## Reaching a target volume per atom in CaO (rock salt) by varying the biaxial strain in the (001) plane

We want the biaxial strain in the (001) plane at which CaO (rock salt) has a volume per atom of 14.46 Å³. A deviation of up to 0.03 Å³ is acceptable. The calculations use PET-MAD-S 1.6 in UPET. Only the settings 0, +1, +2 and +3 % are open to us.

The search starts at 0 %, which gives 13.81 Å³. At this point the value is too low. A known fact helps here: stretching a crystal usually gives it more volume. It points the search toward +2 %. The value for +2 % is 14.23 Å³. Fitting a straight line to the last two runs gives about +3.1 %. So the next run is at +3 %. It gives 14.45 Å³. That result is close enough to the target of 14.46 Å³. The search stops here.